The aim is to find the pressure at which the volume per atom of ZrSi2 (Cmcm) reaches 14.2 Å³, within 0.1 Å³. This is determined by calculations with PBE in the unnamed code. Calculations can be carried out only at the following settings: 0, 2.1, 15 and 30 GPa.

Starting at 0 GPa, the calculation gives 16.8 Å³. At this stage the result was too high. It is known that pressure lowers the volume per atom. Accordingly, the search moved to 2.1 GPa, where the calculated value was 16.5 Å³. The straight line through the two most recent points crosses the target at about 18.2 GPa. A run at 15 GPa, the nearest available setting, gives 15.2 Å³. Drawing a straight line through the two latest results gives about 24.9 GPa for the target. The run is made at 30 GPa, the nearest available setting, and yields 14.1 Å³. This satisfies the tolerance. In total the search comprised four runs.